Which of 14 crystals of four elements has a band gap of 0.9 eV, within 0.2 eV? The band gap is calculated with r2SCAN in VASP, one candidate at a time. Each candidate's mean atomic mass is known in advance and listed below.

| candidate | structure | mean atomic mass (u) |
|---|---|---|
| Ag2HgSiSe4 | I-4 | 95 |
| K3Mg4SiF12 | P1 | 24 |
| YbBiSb2O4 | P4/mmm | 86 |
| Cu2ZnSnS4 | I-4 | 55 |
| Zn3Sb4O6F6 | I-43m | 47 |
| H3C5I2N | Fmm2 | 30 |
| BH12C3N | R3m | 4 |
| RbMgSbO3 | Cm | 47 |
| KZnPF | P4/nmm | 39 |
| Sr2MoNO6 | I4/m | 38 |
| BeCu2SnS4 | I-4 | 48 |
| ZnH4C4O4 | C2 | 14 |
| CaVAgO4 | Pnma | 38 |
| HfIn4SiO6 | C2 | 63 |

Among crystals of four elements, earlier results show that a higher mean atomic mass mostly goes with a smaller band gap, and the choice follows this.

Starting with Zn3Sb4O6F6 gives 3.2 eV. Too high. Turning to a higher mean atomic mass, the next candidate is HfIn4SiO6 (63 u), which gives 0.0 eV. From the last two results, a straight line points to a mean atomic mass near 58 u. Running Cu2ZnSnS4, at 55 u, gives 0.6 eV. Linear estimate: a mean atomic mass near 51 u. The closest remaining candidate is BeCu2SnS4 at 48 u, which yields 0.9 eV. That matches the target of 0.9 eV, so this is the crystal the search was looking for. Total: four runs.